Progress report: searching crystals of space group Cm for a given maximum zone-centre phonon frequency without LO shift

Among 17 crystals of space group Cm, I am looking for one with a maximum zone-centre phonon frequency without LO shift of 465.9 cm⁻¹, within 10.0 cm⁻¹. I calculate the maximum zone-centre phonon frequency without LO shift one candidate at a time with PET-MAD-S 1.6 in UPET.

I start from earlier calculations, which give the bulk modulus for every candidate:

```
candidate     bulk modulus (GPa)
ZnGaAuSe3                   52.9
Mg2Hg2TeSe3                 43.3
WMoSbP3                    149.3
In7As3P4                    60.8
Al2GaAuSb4                  53.5
Si2Ge3Pb5                   46.5
Zn2CdHgS4                   63.5
ZnCd3Se4                    50.5
Al8As5P3                    71.6
W2MoN3                     321.1
Ti3NbSi8                   133.5
Ga7AsP6                     75.6
Y3Sc2AlN6                  150.3
Zr4HfC2N3                  213.4
HfNbN2                     231.1
Mg2Cd3Te3Se2                40.9
Ge2SnTe2S                   26.3
```

I used a trend from earlier results for crystals of space group Cm. Those with a higher bulk modulus mostly also have a higher maximum zone-centre phonon frequency without LO shift.

The first calculation, for Ge2SnTe2S, gives 223.3 cm⁻¹. The value is below the target. I therefore chose Y3Sc2AlN6, with its higher bulk modulus of 150.3 GPa, and got 650.0 cm⁻¹. Drawing a straight line through the two latest results suggests a bulk modulus of roughly 96.8 GPa. The closest remaining crystal is Ga7AsP6, at 75.6 GPa, which yields 371.1 cm⁻¹. Since the result is too low, I moved to Ti3NbSi8, whose bulk modulus is higher at 133.5 GPa. The result is 462.9 cm⁻¹. This crystal meets the target of 465.9 cm⁻¹, and I stopped the search here.